Matching a required density of states near the Fermi level within crystals of the NiAs type

The density of states near the Fermi level of 8 crystals of the NiAs type is calculated one candidate at a time, with HSE06 in the unnamed code, until one reaches 0.20 states/eV per atom within 0.01 states/eV per atom.

Earlier calculations give the volume per atom for each candidate, as follows.

| candidate | volume per atom (Å³) |
|---|---|
| NiSn | 16.897 |
| InSn | 29.050 |
| AlP | 15.897 |
| AuSn | 23.008 |
| PdTe | 21.393 |
| PtSb | 20.605 |
| HfN | 11.581 |
| PtAs | 17.497 |

The choice is guided by earlier results for crystals of the NiAs type: a larger volume per atom usually comes with a higher density of states near the Fermi level. For PdTe, the first candidate, the density of states near the Fermi level is 0.45 states/eV per atom. Too high. Next is a crystal with a smaller volume per atom: HfN, at 11.581 Å³. It gives 0.20 states/eV per atom. That is close enough to the target, and this crystal is the one looked for.